Which biaxial strain in the (110) plane gives AlBN2 (P-4m2) a band gap of 2.930 eV, within 0.003 eV? Runs with PBEsol in VASP settle this. Only -1, 0, +1 and +2 % may be used as settings for the runs.

Starting at 0 %, the calculation gives 2.922 eV. The result is too low. To find the direction a second run is needed: at +1 % it gives 2.923 eV.

Continuing in the same direction, at +2 % the result is 2.930 eV. That is close enough to the target, so we stop here.